## Finding the biaxial strain in the (010) plane that gives Al2CoNi (P2/m) a chosen density

The density of Al2CoNi (P2/m) is to be brought to 5.817 g/cm³, within 0.010 g/cm³, by a suitable choice of biaxial strain in the (010) plane. The calculations use PBEsol in GPAW. For this question the available settings are -1.5, -0.75, 0, +0.75 and +1.5 %. No other values can be computed.

The result of the first run, at 0 %, is 5.873 g/cm³. Here the value is too high, and stretching a crystal usually lowers its density. This points to +0.75 % as the next setting, which yields 5.822 g/cm³. The result lies within the tolerance, and the search stops here.